**Screening crystals of space group R-3m for a given volume per atom**

Which of the 11 crystals of space group R-3m has a volume per atom of 39.08 Å³, to within 0.90 Å³? Calculations with rSCAN in VASP answer this, taking one candidate at a time.

Known mean atomic mass of the candidates:

```
candidate    mean atomic mass (u)
Sn2SeS                      87.11
InAgO2                      63.67
NaSbTe2                     99.99
LiSbTe2                     95.97
Li5NCl2                     14.95
Ta2MoB6                     58.08
RbBiTe2                    137.41
ZrTiO4                      33.85
KLaS2                       60.53
HgPbS2                     117.98
Sc2GeTe2Se2                 82.24
```

For crystals of space group R-3m, earlier results indicate that the volume per atom is mostly larger where the mean atomic mass is higher. The search uses this as a guide.

1. Run 1: ZrTiO4, 10.09 Å³.
2. The result falls short of the target. The next candidate has a higher mean atomic mass: HgPbS2 (117.98 u), giving 23.70 Å³.
3. The value is below the target, which calls for a higher mean atomic mass. RbBiTe2, at 137.41 u, gives 39.31 Å³.

With this result the crystal matches the target of 39.08 Å³ within the tolerance, and the search stops.